### Locating a target pressure for CdSe (zinc blende) by scanning the volume per atom

The target is a pressure of 6 GPa (within 1 GPa) for CdSe (zinc blende). Calculations with PBEsol+D4 in VASP 6.6.1 locate the required volume per atom. The accessible settings are limited to 25.469, 27.785, 30.1 and 31.257 Å³.

At 31.257 Å³, the initial calculation yields −5 GPa.

At this stage the result is too low. It is known that a smaller volume means a higher pressure. The search therefore moves to 30.1 Å³, which yields −4 GPa.

Still short of the target after a step in the right direction, the search continues at 25.469 Å³, yielding 6 GPa.

Since this matches the target of 6 GPa within the tolerance, no further runs are needed.